Selecting from crystals of space group C2 by effective electron mass

Which of 9 crystals of space group C2 has an effective electron mass within 0.010 mₑ of 0.353 mₑ? Candidates are calculated one by one with LDA in CP2K.

Earlier calculations give the minimum direct gap for every candidate, as shown in the following table.

<table>
<tr><th>candidate</th><th>minimum direct gap (eV)</th></tr>
<tr><td>Ge2CO6</td><td>4.24</td></tr>
<tr><td>Sc3InB2N6</td><td>0.95</td></tr>
<tr><td>SnSiO4</td><td>3.19</td></tr>
<tr><td>Sc3Ga2InN6</td><td>1.70</td></tr>
<tr><td>Ga4N3F3</td><td>1.44</td></tr>
<tr><td>SnC3O8</td><td>3.15</td></tr>
<tr><td>Sn2CO6</td><td>2.23</td></tr>
<tr><td>Sc3Al2InN6</td><td>1.69</td></tr>
<tr><td>Sc4N3F3</td><td>2.03</td></tr>
</table>

The choice is guided by earlier results for crystals of space group C2: a larger effective electron mass is mostly found where the minimum direct gap is larger.

The search starts with SnC3O8, which gives 0.724 mₑ.

To bring the value down, Sn2CO6 is calculated next, with a smaller minimum direct gap of 2.23 eV. It yields 0.350 mₑ.

This is within the tolerance. The search ends after two runs with this crystal.